This search covers 13 crystals that contain germanium and looks for a minimum direct gap of 0.755 eV within 0.100 eV, using r2SCAN as implemented in the unnamed plane-wave code for one candidate after another. We did not relax the structures again here. They come from an earlier relaxation with PBE.

The table below lists the mean atomic mass of each candidate, which is already known.

| candidate | structure | mean atomic mass (u) |
|---|---|---|
| Hf3Ge3N8 | R3 | 61.8 |
| Sc2SiGeO7 | Cm | 27.5 |
| Sc2GeTe3Se | Imm2 | 89.2 |
| Si9Ge5 | R3m | 44.0 |
| Cd4SiGeO8 | I-4 | 48.5 |
| Sc2Ge3Te3Se3 | C2/m | 84.3 |
| HfSiGeSnO8 | Cm | 43.8 |
| Ge2Bi2Te5 | Cm | 133.5 |
| Zn4SiGeO8 | I-4 | 35.0 |
| HfGe2SnO8 | Cm | 47.5 |
| Zr3GeO8 | I4/mmm | 39.5 |
| HfTiGe2O8 | Cm | 41.6 |
| Si3Ge3N8 | Cc | 29.6 |

Among crystals that contain germanium, a higher mean atomic mass mostly goes with a smaller minimum direct gap, according to earlier results. This tells us where to look first. First up is HfGe2SnO8, with a result of 3.104 eV. That is too high, so next we take a crystal with a higher mean atomic mass: Sc2GeTe3Se, whose mean atomic mass is 89.2 u. It gives 0.685 eV. That meets the target of 0.755 eV within the tolerance, and the search stops here.